### Ga4InN5 (R3m) and the biaxial strain in the (0001) plane needed for a target strain normal to the plane

This search asks which biaxial strain in the (0001) plane gives Ga4InN5 (R3m) a strain normal to the plane of 0.7 %, to within 0.1 %. Each step is a PBEsol calculation in SIESTA 5.4.2. We can compute the crystal only at -3, -1.5, +1.5 and +3 %.

We start at -3 % and obtain 1.5 %.

The current value is too high. It is known that a crystal that is stretched in a plane usually gets thinner across it, so the search shifts to -1.5 % and finds 0.7 %.

That meets the target of 0.7 % within the tolerance, so no further runs are needed.